Search among films that contain lithium for a crystal with a specified ionisation energy

From 11 films that contain lithium, a crystal with an ionisation energy of 4.187 eV, within 0.090 eV, was sought. Each candidate was calculated individually with PBE in GPAW. The table below gives the band gap for each candidate, as obtained in previous calculations.

```
candidate         crystal structure                    film  band gap (eV)
Li3AgBrCl3(100)                I4mm                   5.2 Å            3.2
LiZnSb(10-10)                P6_3mc                  11.6 Å            0.2
LiBeAs(100)                  P4/nmm                  11.3 Å            1.2
Li3YBi2(10-10)                P-3m1                   8.1 Å            0.3
Li2S(111)              antifluorite                  16.5 Å            3.6
LiGaSe2(11-20)                  R3m                   6.1 Å            1.5
Li2Zn2AsP(11-20)                R3m                   4.1 Å            1.5
NaLiC2(100)                    Imm2                   6.1 Å            3.4
LiBC5(010)                        –  12 Å, C at the surface            0.3
LiI(110)                  rock salt                  10.6 Å            3.6
Li2AgSb(100)                   Cmcm                   4.0 Å            0.2
```

For films that contain lithium, previous results indicated that a larger band gap was mostly accompanied by a higher ionisation energy. This trend was used to choose the next candidate. A first calculation for LiI(110) yielded an ionisation energy of 5.784 eV. The result was too high, so a crystal with a smaller band gap was chosen next: LiGaSe2(11-20), with a band gap of 1.5 eV. It gave 5.826 eV. For LiGaSe2(11-20), the value moved away from the target in spite of the rule of thumb. Other factors besides the band gap evidently played a role, and further candidates were calculated. As the last result was too high, the search moved to a smaller band gap and took Li2AgSb(100) (0.2 eV), giving 2.959 eV. The straight line through the previous two results reached the target at a band gap of about 0.8 eV. Among those left, LiBeAs(100) was nearest, at 1.2 eV, and its result was 4.181 eV. With this result, the crystal that was looked for had been found.